Locating the biaxial strain in the (0001) plane that yields a desired mean nearest-neighbour distance for Li2MoSnO6 (R-3)

At which biaxial strain in the (0001) plane does the mean nearest-neighbour distance of Li2MoSnO6 (R-3) reach 1.9115 Å, within 0.0020 Å? We answer this with LDA calculations in VASP 6.6.1. No setting other than -4.5, -3, -1.5 and 0 % can be sampled.

Starting from 0 %, the calculation gives 1.9192 Å. The value obtained so far is too high. It is known that stretching a crystal usually moves its atoms apart, so the search moves to −1.5 % and obtains 1.9110 Å. The search is complete after two runs, since this value matches the target within the tolerance. Between the runs, the exact value of 1.9115 Å corresponds to about −1.41 %.